# Searching among films with (11-20) faces for a crystal with a set surface energy

I search 12 films with (11-20) faces for a surface energy of 0.91 J/m², within 0.07 J/m², calculating each candidate in turn with PBEsol in SIESTA 5.4.2.

For each candidate, the mean nearest-neighbour distance from earlier calculations is:

```
candidate          crystal structure    film  mean nearest-neighbour distance (Å)
InCuO2(11-20)                   P3m1   5.2 Å                               1.9944
Bi(11-20)                       R-3m   4.6 Å                               3.0584
Ga2SbAs(11-20)                   R3m   8.3 Å                               2.5159
Al2O3(11-20)                     R-3   7.2 Å                               1.8140
Ga2PN(11-20)                     R3m   3.5 Å                               1.9785
NiPdBi2(11-20)                 P-3m1   8.5 Å                               2.6537
Li3N(11-20)                   P6/mmm  12.6 Å                               1.9756
BaSi2(11-20)               CdI2 type   8.2 Å                               2.7425
BN(11-20)                   wurtzite   5.1 Å                               1.4734
In2Te3(11-20)                   R-3m   8.6 Å                               2.8430
Cs2TiPCl(11-20)                P-6m2   8.5 Å                               2.9789
Ga2InSbAs2(11-20)               P3m1   4.3 Å                               2.5052
```

In earlier results for films with (11-20) faces, the surface energy mostly went down when the mean nearest-neighbour distance went up. This guides the search.

The first candidate is Ga2SbAs(11-20), with a surface energy of 0.58 J/m².

Too low, so I move to a smaller mean nearest-neighbour distance and pick Ga2InSbAs2(11-20) (2.5052 Å). The result is 0.42 J/m².

With Ga2InSbAs2(11-20) the result went the wrong way, which shows that the mean nearest-neighbour distance is not the only factor. I carry on. As the result falls short of the target, the next candidate has a smaller mean nearest-neighbour distance. This is InCuO2(11-20), at 1.9944 Å, which gives 0.86 J/m².

This is the crystal I was looking for, so the search ends here.